Search over shear strain between [1-100] and [11-20] for the mean nearest-neighbour distance of C (P6_3/mmc)

The shear strain between [1-100] and [11-20] giving C (P6_3/mmc) a mean nearest-neighbour distance of 1.417 Å (within 0.001 Å) is sought. Each run uses rev-vdW-DF2 in Quantum ESPRESSO 7.5. Runs are available only at 0, +1.5, +3 and +4.5 %.

Run 1, at +4.5 %: 1.403 Å.

Result of the first run is below the target. That run already sat at the limit of the range, so the search can only move one way. +3 % gives 1.410 Å.

From a linear fit to the last two runs, target near +1.5 %. Closest setting +1.5 % gives 1.417 Å.

+1.5 % gives 1.417 Å, which meets the target of 1.417 Å. Three runs in total.